At which strain along [0001] under uniaxial stress does the minimum direct gap of CaZn2P2 (P-3m1) reach 0.969 eV, within 0.010 eV? Calculations with PBEsol in VASP answer this. The available runs use -3, -2, -1 and 0 %, and nothing lies in between.

A first run at 0 % returns 1.019 eV.

The search starts at the end of the available range, but the value there is too high. As a result, every remaining candidate lies on one side, and -1 % comes next. It yields 0.962 eV.

This meets the target of 0.969 eV within the tolerance, after two runs in total.

Between the runs, the value would equal 0.969 eV exactly at about -0.88 %.